Which of these 16 crystals of three elements has a Young's modulus of 119.4 GPa, within 10.0 GPa? We calculate the Young's modulus one candidate at a time with r2SCAN in VASP.

For each candidate, the volume per atom is known from calculations done before. The values are:

| candidate | structure | volume per atom (Å³) |
|---|---|---|
| Y2InCu | P4/mmm | 24.1 |
| Ni3PtSi8 | Pm-3m | 13.8 |
| Mg8Si3Ge | Pm-3m | 21.2 |
| GeSnTe2 | P4/mmm | 29.6 |
| Hg2SeS | P3m1 | 27.9 |
| Rh3Pb2Te2 | R-3m | 22.1 |
| B4As3P | P-43m | 13.2 |
| Mg2SiO4 | spinel | 9.3 |
| V2Cd2O7 | C2/m | 14.2 |
| Sc3AlC | Pm-3m | 18.3 |
| Ag4Br3Cl | P-43m | 29.4 |
| KSnSb | P6_3mc | 36.9 |
| Mg3CdO4 | Pm-3m | 10.6 |
| AlSbO4 | I-4 | 19.1 |
| Li2IBr | P4/mmm | 23.9 |
| TlAgO2 | R-3m | 16.3 |

For crystals of three elements, past results suggest that a lower Young's modulus usually comes with a larger volume per atom. We pick candidates with that in mind.

Our first calculation, for Mg3CdO4, gives 241.1 GPa. To bring the value down to the target, we chose a crystal with a larger volume per atom, namely AlSbO4 at 19.1 Å³. The result is 29.6 GPa. A linear estimate from the last two results points to a volume per atom near 15.5 Å³. The nearest remaining candidate is TlAgO2 (16.3 Å³), which gives 53.7 GPa. To bring the value up to the target, we chose a crystal with a smaller volume per atom, namely B4As3P at 13.2 Å³. The result is 329.0 GPa. A straight line through the last two results puts the target at a volume per atom of about 15.6 Å³. Of the candidates left, V2Cd2O7 comes closest, with 14.2 Å³, and it gives 82.1 GPa. The result is below the target, so the next pick has a smaller volume per atom. That is Ni3PtSi8, with 13.8 Å³, and it gives 129.1 GPa. So this is the crystal we were looking for, and the search ends after six runs.